MACE-MPA-0 calculations in MACE are used to find, among 8 crystals of three elements, one with a Debye temperature of 283 K. A result within 10 K counts as a match. Candidates are calculated one by one. The mean atomic mass of each candidate is already known and listed below.

| candidate | mean atomic mass (u) |
|---|---|
| Zr5Bi3P (P6_3/mcm) | 123.8 |
| Sc3AlO6 (R3) | 25.8 |
| TaNbC2 (Pm) | 74.5 |
| TaSbO5 (P1) | 54.7 |
| TaAl2Rh (P4/mmm) | 84.5 |
| Cu2SnBi (P-6m2) | 113.7 |
| HgCdSe2 (P4/mmm) | 117.7 |
| InCuAu2 (Pmmm) | 143.1 |

For crystals of three elements, the Debye temperature mostly falls as the mean atomic mass rises. Earlier results show this. The choice of the next candidate follows it.

First candidate: TaSbO5, with a Debye temperature of 490 K.

This is too high. A crystal with a higher mean atomic mass is next: TaAl2Rh, with 84.5 u. It gives 344 K.

Above the target. The search turns to Cu2SnBi, whose mean atomic mass is 113.7 u, a higher value. Its result is 185 K.

This search ends with no crystal found. It used three runs. The wanted mean atomic mass is expected between 84.5 u and 113.7 u, based on the results and the search rule. The candidates not yet computed all fall outside that range. The best result is 344 K, obtained for TaAl2Rh.